# Finding the strain along [100] under uniaxial stress at which HfI2F2 (Cmmm) has a given density

Exercise: at which strain along [100] under uniaxial stress does the density of HfI2F2 (Cmmm) reach 5.02 g/cm³, within 0.01 g/cm³? We answer this with calculations using PBE+D3(BJ) in VASP. Calculations are available only at -0.8, 0, +0.8 and +1.6 %.

The first run is at 0 %. It gives 5.05 g/cm³.

The value so far is too high. We know that stretching a crystal usually lowers its density. So the next setting is +0.8 %, on the side this points to. It gives 5.02 g/cm³.

The result lies within the tolerance. We are done after two runs.